Tuning the volume per atom of Na3ClO (Pm-3m) through the biaxial strain in the (001) plane

I wanted to find the biaxial strain in the (001) plane at which Na3ClO (Pm-3m) has a volume per atom of 18.254 Å³ (tolerance 0.020 Å³), so I ran GPAW with r2SCAN at several settings. Of all the settings, only 0, +0.5, +1 and +1.5 % are open to me for runs.

Starting at +1.5 %, I got a value of 18.404 Å³.

The value so far was too high. Since stretching a crystal usually gives it more volume, I knew which side to go to, and the next run at +1 % gave 18.253 Å³. That falls within the tolerance, so I did not need further runs. It took two runs in all.